# Search among crystals of three elements for a target effective electron mass

Aim: among 9 crystals of three elements, find one with an effective electron mass of 0.097 mₑ (tolerance 0.010 mₑ). Each candidate is calculated in turn with revPBE+D3(BJ), using Quantum ESPRESSO 7.5. The crystal structures used here come from relaxations done with PBE. Earlier calculations already give the band gap of every candidate. Listed below.

```
candidate  structure  band gap (eV)
MgIn2O4       spinel          1.983
CsSrCl3           P1          5.270
Al2AsP         P2_13          0.725
Al3Sb2As        P3m1          0.397
CsSrBr3           P1          4.447
GaInP2         P-4m2          0.902
ZnCd3Se4          Cm          0.707
CsSrI3            P1          3.899
GaBP2          P-4m2          0.372
```

Earlier results for crystals of three elements show that those with a larger band gap mostly have a larger effective electron mass. Used this to choose the next candidate. First candidate: CsSrBr3, effective electron mass 0.381 mₑ. Result above target. Next candidate Al2AsP, whose band gap of 0.725 eV is smaller. It gives 0.103 mₑ. This is the crystal sought (target 0.097 mₑ). Search stopped after two runs.